# Screening crystals that contain calcium for a given bulk modulus

We now ask which of 9 crystals that contain calcium has a bulk modulus of 72.6 GPa, within 0.9 GPa. The bulk modulus is calculated with vdW-DF-cx in SIESTA 5.4.2, one candidate at a time. The following table gives the volume per atom for each candidate, as obtained in earlier calculations.

```
candidate     structure  volume per atom (Å³)
CaMgGe     half-Heusler                 25.73
Ca3PbO            Pm-3m                 22.33
CaAl2S4          spinel                 21.17
CaAl2            P6/mmm                 22.19
BaCaNb2O6         Fm-3m                 13.26
Ca2SeS           P4/mmm                 24.27
CaSiF6            Fm-3m                 15.60
CaS           rock salt                 22.74
CaZnTe2            R-3m                 27.81
```

Among crystals that contain calcium, a larger volume per atom has mostly gone together with a lower bulk modulus in earlier results. This helps us decide which candidate to try next.

For CaAl2, the first crystal we calculate, the bulk modulus is 50.0 GPa. This is too low, so we turn to a crystal with a smaller volume per atom: CaAl2S4, whose volume per atom is 21.17 Å³. It gives 73.0 GPa. That matches the target of 72.6 GPa, so this is the crystal we wanted, and the search is complete after two runs.